**Matching a required band gap within a set of crystals that contain aluminium**

Our goal is a crystal with a band gap of 5.7 eV, allowing 0.2 eV either way. There are 8 crystals that contain aluminium to choose from, and each calculation, done with LAK in VASP, covers one of them. Before these calculations, the crystal structures had been relaxed with PBE.

Each candidate's mean atomic mass is known in advance and listed here.

| candidate | mean atomic mass (u) |
|---|---|
| LuZrNbAl (Pmm2) | 96.52 |
| AlPO4 (P2_1) | 20.33 |
| LaAlRu (Imma) | 88.99 |
| AlInB2N4 (R3m) | 27.43 |
| TiAlMo6 (Pm-3) | 81.32 |
| Nb2AlAsS4 (P-3m1) | 51.99 |
| Al2InBN4 (Pm) | 29.45 |
| Al2GaN3 (Cm) | 27.62 |

Among crystals that contain aluminium, a higher mean atomic mass has mostly gone with a smaller band gap in earlier results, which tells us where to look.

1. The first candidate is LaAlRu. Its band gap comes out as 0.0 eV.
2. Being below the target, the result points to a lower mean atomic mass. For AlPO4 (mean atomic mass 20.33 u), the calculation gave 5.7 eV.

This is within the tolerance. The answer is AlPO4, with 5.7 eV, found after two runs.